**Search over strain along [110] under uniaxial stress for a target volume per atom in Zn2Au (I4/mmm)**

To find the strain along [110] under uniaxial stress at which the volume per atom of Zn2Au (I4/mmm) comes to 15.00 Å³ within 0.01 Å³, we ran vdW-DF-cx calculations in SIESTA 5.4.2. Calculations could be set up at 0, +0.75, +1.5 and +2.25 % and at no other settings.

We started at 0 %, which gave 14.87 Å³.

Because stretching a crystal usually gives it more volume and the last result was too low, the next setting followed directly: +0.75 %. Its run gave 14.93 Å³.

The last two runs, joined by a straight line, pointed to about +1.62 %. The next run was at +1.5 %, the nearest available setting, and gave 15.00 Å³.

This was within the tolerance, so the search ended after three runs.